One of 11 point defects in crystals that contain aluminium is to be found whose substitution energy is 1.7 eV, to within 0.2 eV. PET-OMat-S calculations in UPET 0.3.1 treat one candidate at a time. The distance to the site's neighbours of each candidate is known from earlier calculations and listed below.

| candidate | crystal structure | defect | mean distance to neighbours (Å) |
|---|---|---|---|
| Al2O3 | C2/m | Zr-doped, cell of 30 atoms | 1.96 |
| AlGa3As3P | Cm | Si-doped, cell of 32 atoms | 2.38 |
| AlInO3 | R3c | Zn-doped, cell of 40 atoms | 2.13 |
| AlIn4P5 | R3m | Cd-doped, cell of 30 atoms | 2.56 |
| MgAl2 | Cmcm | Cd-doped, cell of 36 atoms | 3.02 |
| GaAlSb2 | I-42d | B-doped, cell of 40 atoms | 2.37 |
| LaAlO3 | Imma | Ge-doped, cell of 40 atoms | 1.91 |
| Al5Ga2As7 | C2 | Zn-doped, cell of 28 atoms | 2.48 |
| MnAl12 | Im-3 | Ni-doped, cell of 26 atoms | 2.71 |
| AlRu | CsCl type | Ag-doped, cell of 32 atoms | 2.70 |
| ScAl | CsCl type | Zr-doped, cell of 32 atoms | 2.93 |

The choice uses a trend from earlier results for point defects in crystals that contain aluminium: where the distance to the site's neighbours is larger, the substitution energy is mostly lower.

Starting with Zn-doped AlInO3, the calculation gives 4.8 eV. To lower the result, the next crystal has a larger distance to the site's neighbours: Ni-doped MnAl12, 2.71 Å, giving -0.5 eV. By a straight line through the last two points, the target lies near a distance to the site's neighbours of 2.47 Å. Zn-doped Al5Ga2As7, with 2.48 Å, comes closest and gives 0.6 eV. A linear estimate puts the target at a distance to the site's neighbours of about 2.25 Å. B-doped GaAlSb2, at 2.37 Å, is the nearest remaining candidate and gives 1.7 eV. That is the crystal we were looking for, found after four runs.